**Searching crystals that contain aluminium for a target band gap**

We calculate the band gap of 10 crystals that contain aluminium one after another, with HSE06@PBE in GPAW 26.7.0, until one lands within 0.200 eV of 6.738 eV. A prior relaxation with PBE supplies the structures used here. The mean atomic mass of each candidate, known beforehand, appears below.

<table>
<tr><th>candidate</th><th>mean atomic mass (u)</th></tr>
<tr><td>Al4SbAs2P (Pm)</td><td>51</td></tr>
<tr><td>AlGa4N5 (Imm2)</td><td>38</td></tr>
<tr><td>AlI3O9 (P6_3)</td><td>42</td></tr>
<tr><td>LaAl3O6 (R3)</td><td>32</td></tr>
<tr><td>Al2Ga3SbN6 (Cm)</td><td>39</td></tr>
<tr><td>Y3AlO6 (Cm)</td><td>39</td></tr>
<tr><td>YAl3O6 (R3)</td><td>27</td></tr>
<tr><td>Al3AsP2 (Pmm2)</td><td>36</td></tr>
<tr><td>Al2Ga2AsP3 (Cm)</td><td>45</td></tr>
<tr><td>Al3BN4 (Pm)</td><td>18</td></tr>
</table>

The choice follows a trend seen in earlier results for crystals that contain aluminium. Those with a higher mean atomic mass mostly have a smaller band gap. We start with Al4SbAs2P. Its band gap comes out as 1.387 eV. Since the value is too low, we choose YAl3O6, whose mean atomic mass is lower at 27 u. Its result is 6.711 eV. The result matches the target of 6.738 eV within the tolerance. This is the crystal the search looks for.